The pressure that brings the lattice parameter c of TaVO5 (I4mm) to 8.964 Å ± 0.050 Å is sought, using PBEsol in Quantum ESPRESSO. Runs are possible only at 0, 4, 8 and 16 GPa.

At 0 GPa, the result is 9.131 Å. The value is too high. Since pressure usually shortens the lattice parameters, the next run uses 4 GPa, which gives 8.959 Å. With this result inside the tolerance, the search ends. It took two runs. Exactly 8.964 Å corresponds to roughly 3.88 GPa, by interpolation between the runs.